Which of 16 crystals of space group R3 has a minimum direct gap of 1.1 eV, within 0.2 eV? The minimum direct gap is calculated with mBJ in VASP 6.6.1, one candidate at a time. The atomic positions and cells come from an earlier relaxation with r2SCAN. For every candidate, the mean atomic mass is already known:

\begin{tabular}{lr}
\hline
candidate & mean atomic mass (u) \\
\hline
Ga2InN3 & 49.4 \\
Y2GaTlO6 & 54.8 \\
CsCdAs3O6 & 51.5 \\
NaTi2BiO6 & 42.4 \\
Y2ScGaO6 & 38.8 \\
La2LuInO6 & 66.4 \\
Hg3SeS2 & 124.1 \\
Ag6AsPS6 & 67.5 \\
Cd3SeS2 & 80.1 \\
Si5Ge2SnC4 & 37.7 \\
Mg3SeS2 & 36.0 \\
LiTa2AgSe6 & 95.1 \\
Zr3Si3N8 & 33.6 \\
Mg2SiGeO6 & 24.5 \\
LaLuScAlO6 & 48.2 \\
LuYScAlO6 & 43.2 \\
\hline
\end{tabular}

Past calculations on crystals of space group R3 point to a trend. A higher mean atomic mass mostly comes with a smaller minimum direct gap. This guides the choice of candidates.

The search opens with Mg3SeS2. Its minimum direct gap is 4.6 eV. This is above the target. A candidate with a higher mean atomic mass should help, and Cd3SeS2 has one, at 80.1 u. Its result is 2.3 eV. The last two results define a straight line. It reaches the target at a mean atomic mass of roughly 103.1 u. LiTa2AgSe6, at 95.1 u, is the nearest candidate left, and it gives 1.1 eV. This crystal matches 1.1 eV closely enough. The search is over.